**Matching a wanted work function within films that contain lithium**

The question is which of 11 films that contain lithium has a work function of 2.797 eV. A tolerance of 0.050 eV is allowed. Each candidate is calculated one at a time with PBE in VASP.

The mean nearest-neighbour distance of every candidate is known from earlier calculations. It is shown below.

| candidate | crystal structure | film | mean nearest-neighbour distance (Å) |
|---|---|---|---|
| LiAg(10-10) | R-3m | 5.1 Å | 2.7164 |
| LiAl3(100) | I4/mmm | 8.1 Å | 2.7790 |
| LiPt(11-20) | WC type | 4.1 Å | 2.6538 |
| LiZn3(0001) | P6_3/mmc | 8.7 Å | 2.7266 |
| LiFeAs(100) | P4/nmm | 3.8 Å | 2.4280 |
| Li3Mg2(100) | C2/m | 7.2 Å | 2.8648 |
| LiZn2Ni3(110) | – | 12 Å, Li at the surface | 2.4765 |
| Li3Y2Ag5(110) | – | 11 Å, Y at the surface | 2.7454 |
| Sr2LiAg3(110) | – | 8 Å, Li at the surface | 2.9510 |
| Na2LiSn(10-10) | P6_3/mmc | 4.3 Å | 2.8972 |
| LiYAlSi2(100) | Imm2 | 8.1 Å | 2.6067 |

Among films that contain lithium, a larger mean nearest-neighbour distance mostly goes with a smaller work function. Earlier results show this. We use it to pick the next candidate.

We start with LiZn2Ni3(110). The result is 3.768 eV. The result lies above the target. So we move to a larger mean nearest-neighbour distance. LiAl3(100), with 2.7790 Å, gives 3.987 eV. The value for LiAl3(100) moved further from the target. The tendency with mean nearest-neighbour distance does not hold here. The search proceeds. Since the result exceeds the target, the next choice is Sr2LiAg3(110), whose mean nearest-neighbour distance of 2.9510 Å is larger. It yields 2.681 eV. A linear estimate asks for a mean nearest-neighbour distance of about 2.9357 Å. Of the remaining crystals, Na2LiSn(10-10) is nearest, with 2.8972 Å. This gives 2.771 eV. The result meets 2.797 eV. So this crystal is the answer.